For MnNiPdPt (Pmmm), the lattice parameter a depends on the pressure. Runs with PBE in VASP 6.6.1 are used to find where it equals 3.656 Å, within 0.005 Å. Runs are possible at 0, 4, 8 and 16 GPa and at no other setting.

Starting at 0 GPa, we obtain 3.709 Å.
The value so far is too high. It is known that pressure usually shortens the lattice parameters. The next setting is therefore 4 GPa, on the side this points to. It gives 3.683 Å.
The last two runs define a straight line. It meets the target at roughly 8.2 GPa, so the next run is at 8 GPa. The value is 3.658 Å.
This meets the target of 3.656 Å within the tolerance. The search stops after three runs.

The complete sequence of runs is given in the table that follows. Each row corresponds to one run, in chronological order.

```
pressure (GPa),a (Å)
0,3.709
4,3.683
8,3.658
```